The volume per atom of PdO (P4_2/mmc) depends on the pressure. We look for the pressure at which it equals 12.3 Å³, within 0.1 Å³. All runs use PBEsol in VASP. Runs are possible only at the settings 0, 5, 10 and 15 GPa.

At 5 GPa, the calculation gives 12.0 Å³. We have a value that is too low. It is known that pressure lowers the volume per atom. That points the search toward 0 GPa. With 0 GPa we obtain 12.3 Å³. We are done. The setting 0 GPa gives 12.3 Å³, which meets the target of 12.3 Å³. In total we needed two runs.